Finding the biaxial strain in the (001) plane that gives YSc6InN8 (Cmmm) a wanted mean nearest-neighbour distance

We want the mean nearest-neighbour distance of YSc6InN8 (Cmmm) to come to 2.254 Å, within 0.003 Å, by changing the biaxial strain in the (001) plane. Calculations with PET-OMAD-S in UPET show when it does. Only the settings 0, +1.5, +3 and +4.5 % are available for runs.

Start with 0 %: the result is 2.237 Å. Because stretching a crystal usually moves its atoms apart, a value that is too low points to +1.5 %. That run gives 2.255 Å. This is within the tolerance, so the search stops here. Between the runs, exactly 2.254 Å would lie at about +1.42 %, by interpolation.